Goal: among 13 crystals of three elements, one with a bulk modulus of 247 GPa, within 6 GPa. Candidates run one by one with PBE in the unnamed code.

Earlier calculations give the mean nearest-neighbour distance of each candidate:

```
candidate         structure  mean nearest-neighbour distance (Å)
Ga3InP4                P3m1                                 2.41
YScPb                I4/mmm                                 3.15
GaInSe3                 R-3                                 2.62
Sc4Se3O3                R32                                 2.31
ZnCd3Se4              P-43m                                 2.57
Si3GeO8                Immm                                 1.79
Mg4Zn3O7               C2/m                                 2.12
FeCoNi2              P4/mmm                                 2.48
Ge2SnN4                 R3m                                 2.00
BaZrO3     cubic perovskite                                 2.29
In6As5P                  Cm                                 2.64
Sc3Al2N5               C2/m                                 2.09
ScAlP2                 P3m1                                 2.43
```

Earlier results for crystals of three elements show that those with a larger mean nearest-neighbour distance mostly have a lower bulk modulus. This guides the choice. Start with In6As5P. Its bulk modulus is 50 GPa. That is too low, so the next candidate has a smaller mean nearest-neighbour distance: Si3GeO8, with 1.79 Å. It gives 250 GPa. That meets the target. The search ends with this crystal after two runs.